# Finding the biaxial strain in the (0001) plane that gives Al2O3 (R-3c) a wanted maximum zone-centre phonon frequency without LO shift

At which biaxial strain in the (0001) plane does the maximum zone-centre phonon frequency without LO shift of Al2O3 (R-3c) reach 694.31 cm⁻¹, within 3.00 cm⁻¹? We answer this with PBE calculations in Quantum ESPRESSO 7.5. Keep in mind that runs can be done at -2, -1, 0, +1 and +2 % and nowhere in between.

The first run, at -1 %, gives 738.82 cm⁻¹.
This is above the target, but one point does not give a direction. A second run at -2 % gives 755.26 cm⁻¹.
Draw a straight line through the last two results: it hits the target near +1.7 %. The nearest setting we can use is +2 %, and it gives 695.43 cm⁻¹.
This meets the target within the tolerance, and the search ends.